For HgF (I4/mmm), a mean nearest-neighbour distance of 2.196 Å is wanted, with a tolerance of 0.001 Å. The pressure is changed from run to run, and the mean nearest-neighbour distance is calculated each time with PET-OMat-S+D3(BJ) in UPET. Calculations can be run only at the following settings: 0, 0.5, 1 and 1.5 GPa.

At 0 GPa, the first run gives 2.185 Å. A value that is too low was found at the first setting, which lies at the edge of the available range. All remaining candidates are on one side of it. 0.5 GPa is therefore chosen, and the result is 2.189 Å. A straight line through the last two runs reaches the target at about 1.38 GPa. The nearest setting available is 1.5 GPa, where 2.196 Å is obtained. The required accuracy has been reached, and the search is finished with three runs.

A complete list of the runs, in the order in which they were made, is given below.

```
pressure (GPa)  mean nearest-neighbour distance (Å)
0                                             2.185
0.5                                           2.189
1.5                                           2.196
```